The task: among 10 crystals of space group P3m1, find one with a minimum direct gap of 3.3 eV, within 0.1 eV. Each candidate is calculated in turn with PBE in CP2K 2026.2. Each crystal structure was first relaxed with PBEsol, then used in these calculations. For every candidate, the mean atomic mass is known in advance:

```
candidate,mean atomic mass (u)
Zn3SeS2,57
AlGaIn6N8,56
Li2BrCl,32
SiGe2PbO8,42
Mg3Sn3SeS5,56
LiAlS2,25
ScAlGa2N4,33
Al2AsP,40
Pb3TeSeS,143
Si5GeC6,24
```

A rule from earlier results applies to crystals of space group P3m1. Those with a higher mean atomic mass mostly have a smaller minimum direct gap. So the mean atomic mass guides the choice. The first candidate is LiAlS2. Its minimum direct gap comes out at 1.4 eV. This falls short. A lower mean atomic mass should help, so Si5GeC6 is tried. Its mean atomic mass is 24 u, its result 3.3 eV. This is within the tolerance. It is the crystal we were looking for.